This section finds the biaxial strain in the (010) plane that gives Zn5CdO6 (Cm) a mean nearest-neighbour distance of 2.0024 Å, within 0.0009 Å. All runs used PBE as implemented in GPAW 26.7.0. Only -4.5, -3, -1.5 and 0 % are available as settings for the runs.

The run at 0 % gives 2.0102 Å. It is known that stretching a crystal usually moves its atoms apart. The result so far was too high, so the next setting was -1.5 %. This gave 2.0024 Å. With 2.0024 Å at -1.5 %, the target is met after two runs.